Adjusting share of C replaced by Ge to reach a chosen mean nearest-neighbour distance for C (diamond)

For C (diamond), at which share of C replaced by Ge does the mean nearest-neighbour distance come to 2.084 Å within 0.030 Å? This is settled by PBEsol calculations in GPAW. For reference, the available settings are 0, 25, 62.5, 75 and 100 %, and no others.

We begin at 100 %, which gives 2.463 Å.

Value too high on the first run, at the limit of the range. With only one side left to try, 62.5 % is the obvious next step. It returns 2.085 Å.

Inside the tolerance, so no further runs are needed. Two runs in all.